## How the number of layers was adjusted to set the band gap of GaTe (P6_3/mmc)

In this example we wanted to know at which number of layers the band gap of GaTe (P6_3/mmc) reached 0.834 eV, within 0.060 eV. We answered this with PBE+D3(BJ) calculations in VASP 6.6.1. We could only run calculations at 1, 2, 3 and 4 layers, so we limited the search to these settings.

We began with a run at 4 layers, which gave 0.386 eV. We had started at one end of the range, and the result there was already too low. Because no setting lay further out on that side, the search could only continue in the other direction. The next run used 3 layers and returned 0.529 eV. We had moved the right way but not far enough. The next run, further on at 2 layers, gave 0.816 eV. That was close enough, and the search ended here.